The aim is to find, among 13 crystals that contain lead, one with a Young's modulus of 173 GPa, to within 5 GPa. The Young's modulus is calculated with SevenNet-l3i5 in SevenNet 0.13.0, one candidate at a time.

For each candidate, the formation energy from earlier calculations is as follows.

| candidate | structure | formation energy (eV/atom) |
|---|---|---|
| Nb3SnPb2O9 | P4/mmm | -1.8855 |
| BaSrPb2O6 | P4/mmm | -1.6471 |
| HfSnPb4Sb2O13 | Cm | -1.7198 |
| Zr2HfPb3O9 | P3m1 | -2.4806 |
| CdPbO3 | R32 | -0.9495 |
| La2TiPbO6 | R-3 | -2.8080 |
| ZnPb3S4 | Pm-3m | -0.4243 |
| Si2Sn3Pb3 | P3m1 | 0.2770 |
| SrZr2PbO6 | Pmm2 | -2.8146 |
| TaPb2BiS6 | C2/m | -0.5601 |
| Pb2SbAs3O12 | P312 | -1.2989 |
| SrRu2PbO6 | Imm2 | -1.3495 |
| ZrTi2Pb3O9 | P-3m1 | -2.3243 |

For crystals that contain lead, earlier data link a higher formation energy to a lower Young's modulus in most cases, and this steers the selection. First comes BaSrPb2O6. Its Young's modulus is 144 GPa. The last result is too low, so a crystal with a lower formation energy comes next: ZrTi2Pb3O9, at -2.3243 eV/atom. It gives 171 GPa. This crystal is the one sought, and the search ends.